**Screening films with (11-20) faces for a target ionisation energy**

The task is to find which of 9 films with (11-20) faces has an ionisation energy of 5.319 eV, within 0.030 eV. The ionisation energy is calculated for one candidate at a time with LDA in VASP. Before these calculations, all structures were relaxed with PBE.

The table below lists the band gap of each candidate, taken from earlier calculations.

```
candidate,crystal structure,film,band gap (eV)
BeCdTeSe(11-20),P3m1,12.5 Å,1.39
Pb2SeS(11-20),R-3m,8.6 Å,1.15
InCuO2(11-20),P6_3/mmc,8.4 Å,0.21
Al2CS(11-20),P3m1,6.9 Å,1.45
HgCdSe2(11-20),P3m1,4.4 Å,1.63
Al3GaInAs5(11-20),R3m,8.2 Å,1.09
Mg2AsI(11-20),R3m,4.4 Å,1.78
Cs2RbKI4(11-20),–,"11 Å, K at the surface",3.22
GaIn2SbAs2(11-20),P3m1,6.6 Å,0.34
```

Earlier results for films with (11-20) faces show that those with a larger band gap mostly have a higher ionisation energy. This guides the choice of candidates. The first candidate is BeCdTeSe(11-20), with a calculated ionisation energy of 5.696 eV. As the result lies above the target, GaIn2SbAs2(11-20) is chosen next for its smaller band gap of 0.34 eV. It yields 5.038 eV. A straight line through the last two results places the target at a band gap of about 0.79 eV. Of the remaining candidates, Al3GaInAs5(11-20) comes closest, at 1.09 eV, and gives 5.393 eV. The search concludes with no crystal identified. By the guiding rule and the values obtained in three runs, the band gap of the wanted crystal should lie between 0.34 eV and 1.09 eV. Among the candidates not yet tried, none has a band gap in that range. Of the results, Al3GaInAs5(11-20) came closest, at 5.393 eV.